**Tuning the minimum direct gap of SnBi4Te7 (P-3m1) by biaxial strain in the (0001) plane**

The question is at what biaxial strain in the (0001) plane the minimum direct gap of SnBi4Te7 (P-3m1) reaches 0.38 eV, to within 0.01 eV. It is answered by calculations with rev-vdW-DF2 in VASP 6.6.1. The set-up allows -1.5, -0.75, 0, +0.75 and +1.5 % only, so any answer has to come from one of these.

A first calculation at 0 % comes out at 0.31 eV. That is too low, and one run does not show which way to go, so a second run is made at -0.75 %. It gives 0.34 eV. On a straight line through the last two results, the target would lie at about -1.75 %. The nearest setting to hand is -1.5 %. It gives 0.38 eV. Inside the tolerance, so no further runs are needed. Three runs in all.